Calculations with PET-OMAD-S in UPET are made for one candidate after another, to find which of 10 crystals of space group P6_3/mcm has a bulk modulus of 158.02 GPa within 5.00 GPa. Earlier calculations give the mean nearest-neighbour distance of each candidate, listed below.

```
candidate,mean nearest-neighbour distance (Å)
Ti2Nb3Si3,2.58
Hf3Ti2Si3,2.66
Y5Bi3,3.11
Ca5Bi3,3.18
Hf3Nb2Al3,2.76
Ta5C6,2.19
Sr6GaAs5,2.83
Zr3Nb2Al3,2.78
Ta5P6,2.49
Sr6GaP5,2.75
```

Previous calculations on crystals of space group P6_3/mcm show a tendency for the bulk modulus to be lower when the mean nearest-neighbour distance is larger, and this informs the selection.

First, Zr3Nb2Al3 is calculated, giving 110.54 GPa. Since the result is too low, Ti2Nb3Si3 is chosen next for its smaller mean nearest-neighbour distance of 2.58 Å. The result is 156.61 GPa. This lies within the tolerance of the target, and the crystal is the one looked for. The search ends after two runs.